Determination of the share of W replaced by Sn at which WSeS (P-6m2) attains a given volume per atom

At what share of W replaced by Sn does the volume per atom of WSeS (P-6m2) come to 23.48 Å³? A result within 0.20 Å³ is accepted, and each run is made with rVV10 in the unnamed plane-wave code. Calculations can be carried out at the following settings only: 0, 25, 50, 75 and 100 %.

First, the calculation is carried out at 25 %. The result is 21.10 Å³. As the result lies too low and one run gives no direction, a second calculation is carried out at 0 %. It yields 19.93 Å³. If the last two points are joined by a straight line, the target is met at roughly 76 %. At 75 %, the nearest setting that can be used, the result is 23.48 Å³. This value is accepted, as it lies within the tolerance of the target.